The task is to determine at which strain along [110] under uniaxial stress the uniaxial stress of BaBrF (P4/nmm) comes to 0.55 GPa within 0.10 GPa. Each run is a PBEsol calculation in VASP 6.6.1. The setting cannot be varied freely here, because results can be obtained at -2.4, -1.2, +1.2 and +2.4 % and at no other values.

The first run, at -2.4 %, gives -1.38 GPa. So far the value is too low. Since more stretching needs more tensile stress, the next setting should lie on the side that corrects this, and we therefore try +1.2 %, which gives 0.60 GPa. That is close enough to 0.55 GPa to meet the tolerance, and the search is therefore finished. Interpolation between the calculated points puts the setting for exactly 0.55 GPa at roughly +1.11 %.